**Search among crystals of two elements for a specified minimum direct gap**

Using GPAW 26.7.0 with PBE, 8 crystals of two elements are screened one at a time for a minimum direct gap of 1.61 eV, within 0.02 eV. Before these calculations, all structures were relaxed using r2SCAN+D3(BJ).

Each candidate's mean atomic mass is available beforehand, as listed here.

<table>
<tr><th>candidate</th><th>mean atomic mass (u)</th></tr>
<tr><td>SnS2 (P6_3mc)</td><td>60.9</td></tr>
<tr><td>TiBr4 (C2/c)</td><td>73.5</td></tr>
<tr><td>RuS2 (Pnnm)</td><td>55.1</td></tr>
<tr><td>HfS2 (P6_3mc)</td><td>80.9</td></tr>
<tr><td>WS2 (R3m)</td><td>82.7</td></tr>
<tr><td>RuS2 (Pa-3)</td><td>55.1</td></tr>
<tr><td>HfS2 (CdI2 type)</td><td>80.9</td></tr>
<tr><td>ZrS2 (P6_3mc)</td><td>51.8</td></tr>
</table>

Within crystals of two elements, the mean atomic mass and the minimum direct gap have tended to rise together: those with a higher mean atomic mass mostly have a larger minimum direct gap. This informs the choice. The first candidate is HfS2 (CdI2 type), and its minimum direct gap comes out as 1.86 eV. Next, TiBr4, picked for its lower mean atomic mass of 73.5 u because the last value was too high. It returns 1.75 eV. Linear estimate from the last two results: a mean atomic mass of about 64.1 u. The closest candidate left is SnS2, at 60.9 u, which yields 1.61 eV. This is the crystal the search was looking for, so it ends here.